Among 12 crystals of four elements, a crystal is sought with a shear modulus of 64.97 GPa, within a tolerance of 4.00 GPa. The shear modulus of each candidate is calculated in turn with r2SCAN+D3(BJ)-ATM, using the unnamed plane-wave code. The table below lists the formation energy of each candidate, taken from earlier calculations.

| candidate | formation energy (eV/atom) |
|---|---|
| LaTaGe2O8 (I-4m2) | −2.51 |
| Ba2AlSbO6 (P4/mmm) | −2.70 |
| In4TeSeS2 (P3m1) | −0.62 |
| La2YAl3O9 (P-3m1) | −3.63 |
| In4SbAsP2 (Pmm2) | −0.29 |
| MgZn3Sn2O8 (R-3m) | −1.86 |
| MgZn3Cd2O6 (P31m) | −1.67 |
| Li3Al2GaO6 (C2/m) | −2.74 |
| KLaHf2O6 (P4/mmm) | −3.58 |
| Mg3ZnSn2O8 (R-3m) | −2.30 |
| Ga3InTeSe3 (P3m1) | −0.58 |
| MgZn2Si3N6 (P31m) | −0.80 |

Previous results for crystals of four elements indicate that the shear modulus is mostly lower where the formation energy is higher. This relation informs the selection.

The first calculation, for MgZn3Cd2O6, gives a shear modulus of 31.20 GPa. Being too low, this value points to a crystal with a lower formation energy. LaTaGe2O8, with −2.51 eV/atom, is calculated next and gives 68.24 GPa. This identifies the crystal sought, and the search concludes after two runs.